At which share of Na replaced by K does the entropy at 298 K of Na2S (antifluorite) come to 31.5 J/(K·mol of atoms), within 0.4 J/(K·mol of atoms)? Calculations with PBEsol, performed in VASP 6.6.1, are used to answer this. Only the following settings can be evaluated: 0, 62.5, 87.5 and 100 %.

The first run, at 100 %, gives 39.4 J/(K·mol of atoms). With the first run at the limit of the range giving too high a value, the remaining settings all lie on one side of it. Of these, 87.5 % is taken next. The result is 39.0 J/(K·mol of atoms). Moving in the same direction, a run is made at 62.5 %, since the previous step fell short. It gives 38.0 J/(K·mol of atoms). The previous step moved toward the target without reaching it. A run further on, at 0 %, yields 31.7 J/(K·mol of atoms). This meets the tolerance, and the search is complete after four runs.